Looking through crystals of space group P2 for the band gap we are after

Among 10 crystals of space group P2, which one has a band gap close to 3.6 eV? We accept anything within 0.2 eV. Each run is a WC calculation in SIESTA. One point on the geometry. The structures come from an earlier relaxation with PBEsol. For each candidate, the mean atomic mass is already known. Here it is:

| candidate | mean atomic mass (u) |
|---|---|
| WMoSi4 | 65.36 |
| NbIn2SbO8 | 47.69 |
| NbVIn2O8 | 41.79 |
| SnCO4 | 32.45 |
| TaNbIn2O8 | 52.62 |
| SiGe3O8 | 31.16 |
| GeCO4 | 24.77 |
| HfTi2VO8 | 37.76 |
| TiSiO4 | 23.32 |
| SiCO4 | 17.35 |

Here is a rule of thumb for crystals of space group P2. When the mean atomic mass is higher, the band gap is mostly smaller. Earlier results support this, and we use it to choose. The first candidate is SiCO4. Its band gap comes out at 6.5 eV. The value is above the target. Next comes a crystal with a higher mean atomic mass: HfTi2VO8, at 37.76 u. Its result is 0.0 eV. The last two results define a straight line. That line reaches the target near a mean atomic mass of 26.46 u. So we take GeCO4, at 24.77 u, and get 3.7 eV. That result falls inside the tolerance. The search ends here with this crystal, after three runs.